The goal is a maximum atomic spin moment of 2.65 μB for MnO2 (Pnma), within 0.01 μB. We change the biaxial strain in the (001) plane and calculate the maximum atomic spin moment with PBE, using VASP 6.6.1. Pick the setting from this list: -3, -1.5, 0, +1.5 and +3 %. Other values cannot be run.

We start at 0 %. The result is 2.60 μB. This is too low. One run does not show which way to go. So we make a second run at +3 %. It gives 2.65 μB. The result is within the tolerance. The search is done.